We look for the strain along [110] under uniaxial stress that gives TaSiGe (I4mm) a volume per atom of 15.429 Å³, within 0.020 Å³, using r2SCAN calculations in the unnamed plane-wave code. Keep in mind that calculations are possible at -2, -1, 0, +1 and +2 % only.

A first calculation at +2 % yields 15.543 Å³. So far the result is too high, and it is known that stretching a crystal usually gives it more volume. The search therefore continues with +1 % and obtains 15.419 Å³. That is close enough to 15.429 Å³ to lie within the tolerance, so the search stops after two runs.